Among 9 crystals of space group P3m1, a crystal is sought whose Fermi velocity is 8.153 ×10⁵ m/s, within 0.200 ×10⁵ m/s. Each candidate is calculated in turn with revTPSS, using VASP 6.6.1. Structural relaxation had been carried out earlier with PBE, not with the method of these calculations. Each candidate's mean atomic mass is known beforehand and given in the table.

| candidate | mean atomic mass (u) |
|---|---|
| FeCoNi | 57.82 |
| TaMoCN | 75.73 |
| PdPtPbSb | 157.62 |
| V2GeSn | 73.31 |
| CdPdPtSb | 133.92 |
| TiVSnC | 57.38 |
| TiAlIr | 89.02 |
| VGaSiC | 40.19 |
| HgSbSe2 | 120.07 |

The choice is guided by earlier results for crystals of space group P3m1: in these, a higher mean atomic mass mostly accompanies a higher Fermi velocity.

First, VGaSiC is calculated, giving 2.950 ×10⁵ m/s. As the value is below the target, CdPdPtSb is tried next, having a higher mean atomic mass (133.92 u). It yields 8.115 ×10⁵ m/s. This matches the target of 8.153 ×10⁵ m/s within the tolerance, so the search is complete.